### Crystals of space group C222 with a specified density of states near the Fermi level

This section searches 11 crystals of space group C222 for a density of states near the Fermi level of 0.45 states/eV per atom within 0.01 states/eV per atom, calculating one candidate after another with PBE in Quantum ESPRESSO. The volume per atom of each candidate is known from earlier calculations and is listed below.

<table>
<tr><th>candidate</th><th>volume per atom (Å³)</th></tr>
<tr><td>HfNb2O6</td><td>23.9</td></tr>
<tr><td>NbW2Si6</td><td>13.9</td></tr>
<tr><td>CuAuSn8</td><td>25.4</td></tr>
<tr><td>AgPdSn8</td><td>25.6</td></tr>
<tr><td>Ti2NbSi6</td><td>14.4</td></tr>
<tr><td>Zr2NbGe6</td><td>17.6</td></tr>
<tr><td>NiAuSn8</td><td>25.0</td></tr>
<tr><td>In8CuAu</td><td>25.0</td></tr>
<tr><td>HfV2O6</td><td>20.7</td></tr>
<tr><td>In2SbAs</td><td>25.9</td></tr>
<tr><td>Ti2NbGe6</td><td>16.2</td></tr>
</table>

For crystals of space group C222, earlier results indicate that the density of states near the Fermi level is mostly higher where the volume per atom is larger. The search uses this as a guide. In8CuAu is calculated first. Its density of states near the Fermi level is 0.39 states/eV per atom. Too low. Next: AgPdSn8, with a larger volume per atom (25.6 Å³). Result: 0.45 states/eV per atom. This is the crystal sought. The search is complete after two runs.